We want to find the biaxial strain in the (110) plane at which Ba2SnO4 (I4/mmm) has a strain normal to the plane of -0.7 %, to within 0.2 %, using rigid-ion Morse calculations in LAMMPS 22 Jul 2025. Calculations are available only at the following settings: -3, -1.5, +1.5 and +3 %.

We begin at -3 % and obtain 1.8 %.

The value so far is too high. Since a crystal that is stretched in a plane usually gets thinner across it, the next setting to try is -1.5 %, which gives 0.9 %.

A straight line through the last two runs reaches the target at about +1.2 %. The nearest available setting is +1.5 %, which gives -0.8 %.

Since this agrees with -0.7 % within the tolerance, the search is complete after three runs.